This study searches among 8 crystals that contain tantalum for one with a lattice thermal conductivity at 300 K of 18.5 W/(m K), to within 0.3 W/(m K), calculating candidates one by one with PET-OMat-S in UPET. The mean atomic mass of each candidate is known beforehand and appears in the table below.

```
candidate              mean atomic mass (u)
TaCoSn (half-Heusler)                   120
TaAgO3 (R-3c)                            67
KTaO3 (R-3)                              54
Ta2O5 (Cmmm)                             63
Ba2TaAlO6 (Fm-3m)                        58
NaTaO3 (R3c)                             50
BaSrTaAlO6 (F-43m)                       53
LiTaO3 (R3c)                             47
```

The search is guided by a trend seen in earlier results for crystals that contain tantalum, where a higher mean atomic mass mostly comes with a higher lattice thermal conductivity at 300 K.

1. Starting with LiTaO3, we obtain 5.8 W/(m K).
2. The result lies below the target, so the next choice is TaCoSn, with a higher mean atomic mass of 120 u. This gives 18.6 W/(m K).

This crystal is therefore the one that was looked for, and the search ends here.